**Adjusting the share of Ga replaced by In to set the volume per atom of AlGa3S6 (R3)**

To determine at which share of Ga replaced by In the volume per atom of AlGa3S6 (R3) comes to 17.890 Å³ (within 0.100 Å³), we performed a series of PET-OMat-S+D3(BJ) calculations with UPET. Runs can be carried out only at 0, 33.3, 66.7 and 100 %, with no intermediate settings.

A first calculation at 100 % gives a value of 20.739 Å³.

With the first run placed at one end of the range of settings and its result too high, all remaining candidates lie on a single side. Among them, 66.7 % comes next, and it gives 19.666 Å³.

According to a linear estimate from the last two runs, the target is reached at about 12 %. At 0 %, the closest available setting, we find 17.830 Å³.

The value is within the tolerance, which ends the search.

Each of the runs mentioned above appears in the table below, which preserves the order of execution.

```
share replaced (%)  volume per atom (Å³)
100                               20.739
66.7                              19.666
0                                 17.830
```